Using SevenNet-0 in SevenNet, I calculate the transverse speed of sound of 12 crystals that contain lithium one by one until one comes to 2.35 km/s, within 0.05 km/s. Before starting, I list the mean nearest-neighbour distance of the candidates, which earlier calculations have already provided.

```
candidate            mean nearest-neighbour distance (Å)
Li2Ta2PbO7 (I4/mmm)                                 2.06
LiNbS2 (P-3m1)                                      2.51
Li2HgSiTe4 (I-42m)                                  2.63
Ba2LiGaO4 (P4/mmm)                                  2.13
LiNi3Cu3Sn (Amm2)                                   2.53
Li2Ga2SO3 (Pc)                                      1.96
Li3LaBiP (P3m1)                                     2.71
LiCl (rock salt)                                    2.57
NaLi3Ta4O12 (R32)                                   2.02
Na6Li2HfO6 (P1)                                     2.12
LiNbS2 (P-6m2)                                      2.51
Li2GeS3 (Cc)                                        2.28
```

For crystals that contain lithium, a larger mean nearest-neighbour distance has mostly gone with a lower transverse speed of sound in earlier results, and this guides my choice. I begin the search with Li2HgSiTe4 and obtain 1.32 km/s. Since the value is too low, I move to Ba2LiGaO4, whose mean nearest-neighbour distance is smaller at 2.13 Å. The result is 2.51 km/s. I draw a straight line through the last two points and read off a mean nearest-neighbour distance of about 2.20 Å. Among those left, Li2GeS3 (2.28 Å) is nearest, and I get 2.24 km/s. At this point I have to report that the search found nothing. From the rule I followed and the results collected, the mean nearest-neighbour distance of the wanted crystal should lie between 2.13 Å and 2.28 Å. No candidate still on my list has a mean nearest-neighbour distance in that range. For comparison, the closest result was Li2GeS3's, 2.24 km/s.